On the number of layers required for a prescribed minimum direct gap of SnSeS (P3m1)

Using PySCF at the LDA level, we search for the number of layers at which the minimum direct gap of SnSeS (P3m1) equals 0.900 eV within 0.030 eV. The geometries used here were obtained from an earlier relaxation with PBE+D3(BJ). In the present work, only the settings 1, 2, 3 and 4 layers were accessible to calculation.

We begin at 2 layers, which gives 1.085 eV.

The value lies above the target. To establish the direction of change, a second run at 1 layer is made, giving 1.307 eV.

The direction proved wrong. A run at 3 layers, on the opposite side, gives 0.880 eV.

With this result inside the tolerance, the search is complete after three runs in total.